### Screening crystals of space group P-42m by bulk modulus

Goal: among 9 crystals of space group P-42m, find one whose bulk modulus is 82 GPa within 3 GPa. Method: PBE calculations in CP2K, one candidate after another.

Each candidate's mean nearest-neighbour distance is known from earlier calculations. The values are:

| candidate | mean nearest-neighbour distance (Å) |
|---|---|
| Si2Ge5C | 2.242 |
| TaSiGe4Pb2 | 2.549 |
| YGa2InN4 | 2.068 |
| TiSi2Ge4Sn | 2.483 |
| AlGa2BP4 | 2.179 |
| Y2ScAlN4 | 2.071 |
| YAl2InN4 | 2.016 |
| AlGaB2P4 | 2.126 |
| Li2NbAgS4 | 2.393 |

Among crystals of space group P-42m, a larger mean nearest-neighbour distance mostly goes with a lower bulk modulus, as earlier results show. We use this to choose among the candidates.

The first calculation is for AlGa2BP4 and gives 92 GPa. The result is above the target. The next choice is a crystal with a larger mean nearest-neighbour distance: Si2Ge5C, at 2.242 Å. It gives 81 GPa. This crystal meets the target of 82 GPa within the tolerance. The search ends here, after two runs.